## Which of the crystals of two elements has the desired density?

To find a density of 5.45 g/cm³, within 0.30 g/cm³, among 9 crystals of two elements, I ran r2SCAN calculations in the unnamed plane-wave code for one candidate after another. The mean atomic mass of each candidate is already known and is listed below.

| candidate | mean atomic mass (u) |
|---|---|
| VSi (Pnma) | 39.5 |
| TaMo (P4/nmm) | 138.4 |
| V3Ir (Pm-3n) | 86.3 |
| TiGe (NiAs type) | 60.2 |
| InN (R3m) | 64.4 |
| Cu3Pt (I4/mmm) | 96.4 |
| Ge4Sn (Imm2) | 81.8 |
| V2W (I4/mmm) | 95.2 |
| GaIn2 (fluorite) | 99.8 |

Earlier results for crystals of two elements show that those with a higher mean atomic mass mostly also have a higher density, and this is used to guide the choice of candidates.

The calculation for V2W, the first candidate, gives 11.24 g/cm³.

That is too high, so the next candidate should have a lower mean atomic mass: VSi, at 39.5 u. It gave 5.06 g/cm³.

Since the result is below the target, I chose a crystal with a higher mean atomic mass, namely TiGe (60.2 u), which gave 5.59 g/cm³.

That matches the target of 5.45 g/cm³, so this crystal is the one looked for.